At what strain along [11-20] under uniaxial stress does the volume per atom of GeSb2Te4 (R3m) come to 31.793 Å³, within 0.020 Å³? To find out, we ran r2SCAN+rVV10 calculations in the unnamed code at several settings. The calculations can only be carried out at 0, +1, +2 and +3 %, so the answer has to come from among these settings.

A first run at +3 % comes out at 31.918 Å³. Our current value is too high. Physics points the way here: stretching a crystal usually gives it more volume. Following that, we moved to +2 % and obtained 31.780 Å³.

The result is within the tolerance, which completes the search after two runs. Between the runs, the value of 31.793 Å³ would be hit exactly at around +2.09 %.